Matching the lattice parameter b of Si4Ge2Sn3C5 (Cm) to a target by changing the pressure

We search for the pressure that brings the lattice parameter b of Si4Ge2Sn3C5 (Cm) to 3.161 Å ± 0.002 Å. All runs use PET-OMat-S in UPET. Runs are possible only at 0, 1.5, 3 and 4.5 GPa.

The search begins at 0 GPa, which gives 3.181 Å. The value so far is too high. Since pressure usually shortens the lattice parameters, the next setting is 1.5 GPa. It gives 3.170 Å. From a straight line through the last two points, the target lies at about 2.7 GPa. The run at 3 GPa gives 3.160 Å. This is within the tolerance, so the search ends.